Which of 15 cadmium-doped crystals has a substitution energy of 7.357 eV, within 0.300 eV? We calculate the substitution energy one candidate at a time with PBEsol in VASP. From earlier calculations, the candidates have the following values of distance to the site's neighbours.

| candidate | crystal structure | defect | mean distance to neighbours (Å) |
|---|---|---|---|
| ZnGa2S4 | I-4 | Cd-doped, cell of 35 atoms | 2.50 |
| Ga5InP6 | Pmm2 | Cd-doped, cell of 24 atoms | 2.49 |
| ZnAl4Ni | I422 | Cd-doped, cell of 24 atoms | 2.63 |
| NaScO2 | R-3m | Cd-doped, +4.5% biaxial strain in the (0001) plane, cell of 28 atoms | 2.56 |
| NbAlWC | P6_3mc | Cd-doped, cell of 32 atoms | 2.97 |
| Na3AgO | Pm-3m | Cd-doped, cell of 35 atoms | 3.35 |
| Pd | fcc | Cd-doped, cell of 27 atoms | 2.76 |
| Al2Ga3InN6 | P3m1 | Cd-doped, cell of 48 atoms | 2.16 |
| MgH2O2 | – | Cd-doped, sheet, cell of 35 atoms | 2.29 |
| InCu3O2 | R-3m | Cd-doped, cell of 24 atoms | 2.41 |
| AlCoAg | P3m1 | Cd-doped, cell of 27 atoms | 2.85 |
| Sc2Si2O7 | Fd-3m | Cd-doped, cell of 44 atoms | 2.14 |
| ZnS | P6_3mc | Cd-doped, cell of 32 atoms | 2.47 |
| LiZn3SbO6 | R-3c | Cd-doped, cell of 44 atoms | 2.32 |
| AlAgO2 | P6_3/mmc | Cd-doped, cell of 32 atoms | 2.15 |

In earlier results for cadmium-doped crystals, candidates with a larger distance to the site's neighbours were mostly those with a lower substitution energy. This informs which one we try next.

Our first calculation, for Cd-doped Pd, yields -1.061 eV. The value is too low, and Cd-doped Sc2Si2O7, having a smaller distance to the site's neighbours of 2.14 Å, is therefore examined. It gives 8.068 eV. Fitting a straight line to the last two results gives a distance to the site's neighbours near 2.19 Å. Running Cd-doped Al2Ga3InN6, at 2.16 Å, yields 3.520 eV. Since the value falls short, we try Cd-doped AlAgO2, whose distance to the site's neighbours is smaller at 2.15 Å. It gives 7.535 eV. This crystal fits the search, and no further candidates need to be checked.